# Screening crystals that contain gallium by formation energy: a guide for beginners

Our question is which of 13 crystals that contain gallium has a formation energy of -0.6254 eV/atom, allowing a tolerance of 0.0200 eV/atom. We calculate the formation energy with PBE+D3(BJ) in GPAW, one candidate after another. Earlier calculations have already provided the mean nearest-neighbour distance for every candidate, as shown in the table below.

```
candidate           mean nearest-neighbour distance (Å)
Ga5InAs6 (P3m1)                                    2.49
AlGaIn2Sb4 (P-4m2)                                 2.71
Ga2Hg2TeSe3 (P3m1)                                 2.60
Ta2GaBiSe8 (P2)                                    2.55
GaSe (R3m)                                         2.47
NaGaTeSe (P6_3mc)                                  2.75
AlGaIn2Se3S (P3m1)                                 2.53
AlGaTe2 (P3m1)                                     2.58
LiGaGe (P6_3mc)                                    2.60
GaCuCl4 (Cmmm)                                     2.40
GaTlSe2 (P-6m2)                                    2.59
Al3Ga5Se6S2 (P3m1)                                 2.44
GaAsSe2S2 (Pm)                                     2.47
```

Earlier work on crystals that contain gallium shows a trend that helps here, since a larger mean nearest-neighbour distance tends to come with a higher formation energy. Following this trend, we can pick the next candidate more sensibly.

For AlGaTe2, the first candidate, the result is -0.3030 eV/atom. Since the result is too high, the next candidate should have a smaller mean nearest-neighbour distance. Al3Ga5Se6S2, at 2.44 Å, gives -0.6345 eV/atom. So this is the crystal we were looking for, with a result close enough to -0.6254 eV/atom. The search took two runs.